Selection of a crystal by maximum zone-centre phonon frequency without LO shift from crystals of space group Pmmm that contain platinum

To find which of 11 crystals of space group Pmmm that contain platinum reaches a maximum zone-centre phonon frequency without LO shift of 195.1 cm⁻¹ to within 6.0 cm⁻¹, candidates were calculated in turn using SevenNet-l3i5 as implemented in SevenNet 0.13.0.

Values of the mean nearest-neighbour distance from earlier calculations are available for all candidates and are given in the table.

```
candidate	mean nearest-neighbour distance (Å)
NiPd2Pt2Ge	2.5189
In2Pt10TeC	2.5336
MnFeNiPt	2.5994
Al7Co4Pt	2.4220
CoNiPtRu	2.5841
Zn4Cu2AuPt	2.6551
AlCuAgPt	2.6433
FeNiPt2	2.6459
MnFe2Co5Pt4	2.5324
Al8CuPtRu6	2.5725
MnNi2Pt	2.5521
```

Earlier results for crystals of space group Pmmm that contain platinum show that those with a larger mean nearest-neighbour distance mostly have a lower maximum zone-centre phonon frequency without LO shift, and this trend guided the choice. The initial candidate, Al8CuPtRu6, has a calculated maximum zone-centre phonon frequency without LO shift of 383.7 cm⁻¹. This is too high, so a crystal with a larger mean nearest-neighbour distance is taken next: Zn4Cu2AuPt, with a mean nearest-neighbour distance of 2.6551 Å. It gives 197.4 cm⁻¹. Its result meets the target of 195.1 cm⁻¹ within the tolerance, which identifies it as the crystal sought.